The density of CaC2 (I4/mmm) depends on the pressure. Runs with SCAN in GPAW are used to find where it comes to 2.402 g/cm³, within 0.020 g/cm³. Runs can only be done at 0, 5, 10 and 15 GPa. Nothing in between is available.

The first run, at 0 GPa, gives 2.239 g/cm³.

The value so far is too low. Since pressure raises the density, the next run moves to 5 GPa, which gives 2.403 g/cm³.

This lies within the tolerance, and the search ends.